**Pressure required for a target density in ScNiSb (half-Heusler)**

At which pressure does the density of ScNiSb (half-Heusler) come to 7.102 g/cm³, within 0.020 g/cm³? Calculations with PBEsol in SIESTA 5.4.2 answer this. The available settings are limited to 0, 2.5, 5, 7.5 and 10 GPa, and no runs are possible between or beyond them.

At 0 GPa, the first calculation gives 6.848 g/cm³. The value so far is too low. Since pressure raises the density, the next run moves to 5 GPa, which gives 7.106 g/cm³. The value falls within the tolerance of the target, which completes the search in two runs.